I used PET-OMAD-S+D3(BJ) in UPET 0.3.1 to find which of 14 crystals that contain phosphorus reaches an estimated Vickers hardness of 9.8 GPa. The tolerance was 0.1 GPa, and each run covered one candidate. Earlier calculations give the bulk modulus of each candidate. Here they are:

```
candidate   structure  bulk modulus (GPa)
Ga6As5P          P3m1                72.0
AlGaInP3           Cm                79.8
Ga3SbAsP         Imm2                67.8
AlIn2P3          P3m1                74.5
In4SbAs2P       P-42m                57.1
Al5As2P3        I-4m2                81.0
Al4AsP3          Amm2                83.2
Al2Ga4P5N          C2                96.5
Al2Ga4P3N3       C222               125.6
AlIn2AsP2        P3m1                70.7
Ga5In2P7          R3m                78.7
Al5As2P3          R3m                81.0
Al4GaP5            Cm                87.0
Ga4InP5         I-4m2                81.2
```

I went by a trend seen in earlier results for crystals that contain phosphorus. Those with a higher bulk modulus mostly have a higher estimated Vickers hardness. The search began with Al5As2P3 (I-4m2). That gives 5.9 GPa. That is too low. So the next candidate has a higher bulk modulus: Al2Ga4P5N, at 96.5 GPa. It gives 7.4 GPa. Joining the last two results with a straight line, the target falls at a bulk modulus of about 121.3 GPa. Of the remaining crystals, Al2Ga4P3N3 is closest, at 125.6 GPa. It gives 9.8 GPa. This is the one. The search among the crystals stops here.